Band gap search among films that contain lithium

Task: find which of 14 films that contain lithium has a band gap of 3.45 eV, within 0.30 eV. Band gap calculated one candidate at a time with r2SCAN in the unnamed code.

Mean nearest-neighbour distance for each candidate, from earlier calculations:

| candidate | crystal structure | film | mean nearest-neighbour distance (Å) |
|---|---|---|---|
| Li5Ga5Te8Se2(11-20) | – | 11 Å, Se at the surface | 2.508 |
| LiLaTiO4(100) | P4/nmm | 9.4 Å | 2.017 |
| LiNbO3(11-20) | R3c | 10.4 Å | 1.874 |
| LiTiO2(11-20) | R-3m | 4.3 Å | 1.928 |
| Li2MgZrO4(100) | I-4m2 | 6.3 Å | 2.045 |
| Li2SO4(001) | P2_1/c | 7.9 Å | 1.595 |
| Li2GeO3(100) | Cmc2_1 | 4.8 Å | 1.783 |
| LiF(110) | rock salt | 12.9 Å | 1.941 |
| LiGe2N3(110) | Cmc2_1 | 4.8 Å | 1.818 |
| CaLi2SiO4(100) | I-42m | 7.5 Å | 1.782 |
| Li2SnN2(11-20) | P-3m1 | 9.8 Å | 2.058 |
| Li2AgGe(0001) | R-3m | 14.4 Å | 2.575 |
| Li2Ga4PtRh(10-10) | R-3m | 3.8 Å | 2.522 |
| LiAgF4(001) | P2_1/c | 4.0 Å | 1.874 |

Earlier results for films that contain lithium show that a larger mean nearest-neighbour distance mostly goes with a smaller band gap. This guides the choice of candidates here.

The first candidate, CaLi2SiO4(100), gives 4.21 eV. Above target. The next candidate, LiNbO3(11-20), has a larger mean nearest-neighbour distance of 1.874 Å and returns 3.62 eV. Accepted as the crystal looked for. Total: two runs.